Finding the pressure that gives TiC (rock salt) a target maximum zone-centre phonon frequency without LO shift

This search looks for the pressure that brings the maximum zone-centre phonon frequency without LO shift of TiC (rock salt) to 392 cm⁻¹ within 2 cm⁻¹, using tblite 0.8.0 with GFN1-xTB. You can choose from 0, 3, 6 and 9 GPa. Other settings cannot be run.

Running at 0 GPa first, we obtain 380 cm⁻¹. With the first run at the end of the range already too low, every remaining candidate lies on one side. The workflow picks 6 GPa and obtains 403 cm⁻¹. Drawing a straight line through the last two points puts the target near 3.1 GPa. We run at 3 GPa, the closest setting we can use, and get 392 cm⁻¹. This is within the tolerance of the target, so the search stops here.